We are looking among 13 crystals that contain oxygen for one with a minimum direct gap of 5.74 eV, give or take 0.20 eV. Each candidate is calculated separately with PBE+D3 in GPAW. The crystal structures were relaxed beforehand with PBE+D3(BJ), a different method from the one used here. This table gives the known mean atomic mass for every candidate.

```
candidate,structure,mean atomic mass (u)
CdSnO2,Cm,65.78
CuAuO4F2,C2,45.31
Zn3CdSn2O6,Pmm2,53.50
CdPb3O4,P4mm,99.75
MgSn3O4,Cm,55.55
Li2TeO3,C2/c,31.58
AlHO2,Cmc2_1,15.00
H2O,I4_1/amd,6.00
In2BrClO2,Pmm2,62.83
MgZnH4O4,C2/m,15.77
ZnSnO2,Cm,54.02
MgSn5O6,P4mm,59.49
MgZnH4O4,P2/m,15.77
```

Among crystals that contain oxygen, a higher mean atomic mass has mostly gone with a smaller minimum direct gap in earlier results. That guides which candidate we try.

The first calculation, for AlHO2, gives a minimum direct gap of 5.52 eV.

Too low, which points to a lower mean atomic mass. H2O, at 6.00 u, gives 5.65 eV.

That matches the target 5.74 eV within the tolerance, so this is the crystal we wanted.